Target: volume per atom of CuAuSn2 (P3m1) equal to 21.088 Å³, tolerance 0.040 Å³. Variable: biaxial strain in the (0001) plane. Method: optB88-vdW. Program: SIESTA 5.4.2. Runs are available only at the following settings: -3.6, -2.4, -1.2 and 0 %.

At 0 %, the calculated value is 21.734 Å³.
Because stretching a crystal usually gives it more volume, and the value obtained so far is too high, the search moves to -2.4 %. This run gives 21.113 Å³.
This meets the target within the tolerance, which concludes the search.